## In4SbAs3 (P3m1): strain normal to the plane against biaxial strain in the (0001) plane

At which biaxial strain in the (0001) plane does the strain normal to the plane of In4SbAs3 (P3m1) reach −1.24 %, within 0.10 %? Calculations with SevenNet-l3i5 in SevenNet answer this. Runs are possible only at -1.6, -0.8, +0.8 and +1.6 %.

A run at −0.8 % comes first. It gives 0.68 %.

So far the result is too high. Since a crystal that is stretched in a plane usually gets thinner across it, the next run uses +0.8 %. The result is −0.64 %.

The last two runs, joined by a straight line, hit the target near +1.53 %. The closest available setting is +1.6 %, which gives −1.30 %.

This result meets the target. The search stops after three runs.

The runs appear below in the order in which they were carried out.

| strain (%) | normal strain (%) |
|---|---|
| −0.8 | 0.68 |
| 0.8 | −0.64 |
| 1.6 | −1.30 |